Using GPAW 26.7.0 with PBEsol, we vary the strain along [0001] under uniaxial stress for TiTaMoC3 (P3m1) until its density comes to 9.736 g/cm³, within 0.006 g/cm³. The setting can take the values -3, -2, -1 and 0 %, and runs at intermediate settings are not possible.

The search begins at 0 %, which gives 9.651 g/cm³.

So far the result is too low. It is known that stretching a crystal usually lowers its density. This points to −2 % as the next setting, which yields 9.736 g/cm³. That meets the target of 9.736 g/cm³ within the tolerance. The search ends after two runs.